For 8 crystals that contain phosphorus, the question is which one has a volume per atom of 23.652 Å³ within 0.300 Å³. Runs use PET-MAD-S 1.6 with UPET 0.3.1, one crystal at a time. Each candidate with its known mean atomic mass:

| candidate | structure | mean atomic mass (u) |
|---|---|---|
| Al12Sb2As9P | Pm | 53.0 |
| AlGaAsP | Pm | 50.7 |
| P3N5 | Imm2 | 20.4 |
| TlAuP2 | R3m | 115.8 |
| Nb4P4Se3S | C2 | 63.7 |
| Ga5AsP4 | I-4m2 | 54.7 |
| Al5GaAs3P2N | Cm | 42.1 |
| BaNaGaIn2P4 | P-42m | 64.8 |

In earlier results for crystals that contain phosphorus, those whose mean atomic mass is higher mostly have a larger volume per atom. The selection follows this rule, restricted to crystals that contain phosphorus.

First candidate: AlGaAsP, giving 21.610 Å³. The result falls short of the target. Next is Nb4P4Se3S, whose mean atomic mass is higher at 63.7 u, and it gives 17.105 Å³. With Nb4P4Se3S, the result moved the wrong way despite its mean atomic mass. Other factors play a part, and the search goes on. The next candidate, TlAuP2, has a higher mean atomic mass of 115.8 u and gives 23.870 Å³. With this result the crystal meets the target of 23.652 Å³, after three runs in all.